Let us find, among 9 crystals that contain tin, one whose effective hole mass is 1.49 mₑ within 0.09 mₑ. We calculate the candidates one by one with vdW-DF-cx in SIESTA. A relaxation with PBE provided the crystal structures for these calculations.

Here is the minimum direct gap of each candidate, taken from earlier calculations.

| candidate | minimum direct gap (eV) |
|---|---|
| ZnCdSn2O6 (R3) | 1.10 |
| MgSnO3 (R3m) | 1.19 |
| Hf5SnN8 (F-43m) | 0.80 |
| Cs2SnPbCl6 (P4/mmm) | 1.42 |
| SiGe2SnO8 (Cmm2) | 1.17 |
| Si4Ge5Sn (Imm2) | 0.40 |
| CsRbSn2Br6 (P4/mmm) | 0.67 |
| Ge3SnO8 (Immm) | 0.60 |
| MgZnSn2O6 (R3) | 1.91 |

This trend holds for crystals that contain tin in earlier results: a larger minimum direct gap mostly comes with a larger effective hole mass. It helps us decide which candidate to try. As a first try we take Hf5SnN8. The calculated effective hole mass is 0.56 mₑ. Being below the target, the result points to a larger minimum direct gap. For MgSnO3 (minimum direct gap 1.19 eV), the calculation gave 1.48 mₑ. So this crystal is the one we were looking for.